# Strain along [001] under uniaxial stress and the volume per atom of VWN2 (Imm2)

PBE calculations in VASP locate the strain along [001] under uniaxial stress that gives VWN2 (Imm2) a volume per atom of 9.56 Å³, within 0.01 Å³. The setup permits calculations at 0, +0.8, +1.6 and +2.4 % and at no other settings.

At 0 %, the first run yields 9.53 Å³. The current result is too low, and stretching a crystal usually gives it more volume. The search therefore tries +1.6 % next and obtains 9.63 Å³. The straight line through the two latest runs hits the target at about +0.48 %. We take +0.8 %, the nearest setting, and obtain 9.58 Å³. This search ends without a qualifying setting. The neighbouring settings 0 % and +0.8 % bracket the target of 9.56 Å³, and neither falls within the tolerance. The closest result belongs to +0.8 %, at 9.58 Å³. Linear interpolation between the two results gives about +0.48 % for the target.